## Reaching a chosen uniaxial stress in GaRu2Bi (P2_1) by adjusting strain along [100] under uniaxial stress

We want to find the strain along [100] under uniaxial stress at which GaRu2Bi (P2_1) attains a uniaxial stress of 1.215 GPa, to within 0.200 GPa. This is done with a series of calculations using PET-OMAD-S in UPET. A run is possible at each of -1.5, -0.75, +0.75 and +1.5 %, and these are the only settings we can use.

A first calculation at -0.75 % returns -1.083 GPa.

The result up to this point is too low. It is known that more stretching needs more tensile stress, so the setting has to be shifted accordingly, and with +1.5 % the calculation gives 1.772 GPa.

The linear estimate based on the two most recent runs is about +1.06 %. Since +0.75 % is the nearest setting available, we calculate there and find 0.901 GPa.

In the end, no setting qualifies. The target of 1.215 GPa falls between the results for the adjacent settings +0.75 % and +1.5 %, and both lie outside the tolerance. The closest result belongs to +0.75 %, namely 0.901 GPa, and linear interpolation between the two indicates that the target would be met at about +1.02 %.

To close this part, the table below summarizes every run in the sequence in which it was carried out.

| strain (%) | uniaxial stress (GPa) |
|---|---|
| -0.75 | -1.083 |
| 1.5 | 1.772 |
| 0.75 | 0.901 |